The biaxial strain in the (001) plane is sought at which the mean nearest-neighbour distance of ZrCrN2 (P4/mmm) comes to 2.1904 Å (tolerance 0.0010 Å). Method: PET-OMat-S in UPET 0.3.1. The search is restricted to the settings 0, +0.75, +1.5 and +2.25 %.

Start at 0 %, which gives 2.1983 Å. Since the first run, at an end setting, already gave a value that is too high, only one side is left. Next: +1.5 %, giving 2.1830 Å. Drawing a straight line through the last two results gives roughly +0.77 %. The closest setting, +0.75 %, yields 2.1904 Å. The target of 2.1904 Å is met within the tolerance, and the search stops here.